Target: an electron affinity of 1.2 eV, within 0.1 eV. Candidates: 13 single layers. Method: PBE+D3 in CP2K 2026.2, one candidate per run.

Each candidate has a mean nearest-neighbour distance from earlier calculations. These are listed below.

```
candidate  mean nearest-neighbour distance (Å)
Bi2Te3                                   3.124
GeC                                      1.869
Mg2ZnCl6                                 2.513
Al2SeS                                   2.392
Bi2Se2S                                  2.899
AlB3N4                                   1.502
GaN                                      1.859
ZnSn2O3                                  2.122
Bi2S3                                    2.805
GaP                                      2.265
InSbTeSe2                                2.874
Bi2Se3                                   2.924
ZnSnBr6                                  2.650
```

Previous results on single layers indicate that the electron affinity is mostly larger when the mean nearest-neighbour distance is larger. This trend directs the search.

The first candidate is Bi2Te3. Its electron affinity comes out as 4.5 eV. Above target, so the next candidate is GeC, with a smaller mean nearest-neighbour distance of 1.869 Å. It gives 2.4 eV. Too high. A crystal with a smaller mean nearest-neighbour distance is chosen, AlB3N4 (1.502 Å), and gives 1.1 eV. The crystal meets the criterion, so no further candidate is needed. Total: three runs.